The aim is to find, among 12 crystals of space group P6_3/mmc, one whose transverse speed of sound comes to 5.183 km/s, within 0.100 km/s. I ran PBE in the unnamed code for one candidate at a time. Each candidate is listed below with its mean atomic mass, known in advance.

```json
[
  {"candidate": "KBa3Ru2O9", "mean atomic mass (u)": 53},
  {"candidate": "InCuO2", "mean atomic mass (u)": 53},
  {"candidate": "Li2S", "mean atomic mass (u)": 15},
  {"candidate": "WMoN2", "mean atomic mass (u)": 77},
  {"candidate": "C", "mean atomic mass (u)": 12},
  {"candidate": "AlCuO2", "mean atomic mass (u)": 31},
  {"candidate": "GaCuO2", "mean atomic mass (u)": 41},
  {"candidate": "CsNiCl3", "mean atomic mass (u)": 60},
  {"candidate": "CuScO2", "mean atomic mass (u)": 35},
  {"candidate": "AlW3C2", "mean atomic mass (u)": 100},
  {"candidate": "Si", "mean atomic mass (u)": 28},
  {"candidate": "TiMoN2", "mean atomic mass (u)": 43}
]
```

Among crystals of space group P6_3/mmc, the earlier calculations mostly pair a higher mean atomic mass with a lower transverse speed of sound. I applied this rule only to crystals of space group P6_3/mmc when choosing the next candidate.

I started with KBa3Ru2O9, whose transverse speed of sound came out as 2.336 km/s. The value lies below the target, so I went on to Si, whose mean atomic mass is lower (28 u). It gave 5.190 km/s. This crystal is the one I was looking for, so the search ends here.